Al3Ga2P5 (I-4m2): finding the right pressure for a target density

What pressure puts the density of Al3Ga2P5 (I-4m2) at 2.97 g/cm³? Within 0.01 g/cm³ is good enough. We try settings one by one with GFN1-xTB in tblite 0.8.0. The choices are 0, 1.5, 3, 4.5 and 6 GPa. Those are the only settings we can run.

We start at 0 GPa. That gives 2.85 g/cm³.

So far the value is too low. We know that pressure raises the density. So the next setting is 1.5 GPa. It gives 2.92 g/cm³.

The straight line through the last two results reaches the target near 2.6 GPa. So next is 3 GPa, the closest we have. That gives 2.97 g/cm³.

Close enough to 2.97 g/cm³. We can stop.